This search goes through 11 crystals that contain iron to find one with a transverse speed of sound of 2.000 km/s within 0.040 km/s. The calculations use PET-OMat-S in UPET 0.3.1, one crystal at a time. For each candidate, the mean nearest-neighbour distance is already known from previous calculations. The values are:

```
candidate   structure  mean nearest-neighbour distance (Å)
FeCoB2           Pbcm                                 1.97
Fe3GeN           Cmcm                                 2.01
FeNi3PdPt3      P-4m2                                 2.60
Fe2TeSe3           Pm                                 2.40
FeNi2Mo2         C2/m                                 2.48
MnFeCo2        P4/mmm                                 2.48
Fe2CoPb         F-43m                                 2.64
MnFeNi5Pt        Pmm2                                 2.51
Fe6CoPt          R-3m                                 2.45
Mn2Fe           P-3m1                                 2.50
FeCo3Se8          R-3                                 2.40
```

Since earlier results for crystals that contain iron show that a larger mean nearest-neighbour distance mostly goes with a lower transverse speed of sound, the mean nearest-neighbour distance serves as a guide in this search.

The search begins with FeNi2Mo2. Its calculated transverse speed of sound is 2.852 km/s. The result lies above the target. We therefore move to a larger mean nearest-neighbour distance and calculate Fe2CoPb (2.64 Å), which yields 2.015 km/s. The result for Fe2CoPb, 2.015 km/s, meets the target, so the search ends here.